**The biaxial strain in the (001) plane that gives Si (diamond) a chosen mean nearest-neighbour distance**

For Si (diamond), the mean nearest-neighbour distance depends on biaxial strain in the (001) plane. The aim is a value of 2.3439 Å, within 0.0010 Å. The calculations are done with PET-OMAD-S in UPET 0.3.1. The settings at which a calculation may be performed are restricted to -3, -2, -1 and 0 %.

The search begins at -3 %. There the value is 2.3274 Å. So far the result was too low. It is known that stretching a crystal usually moves its atoms apart. That pointed to -2 % as the next setting. The run gave 2.3359 Å.

A linear estimate from the last two runs points to about -1.1 %. The run at -1 % is the nearest possible. Its value is 2.3443 Å. The value is close enough to the target. No further runs are needed.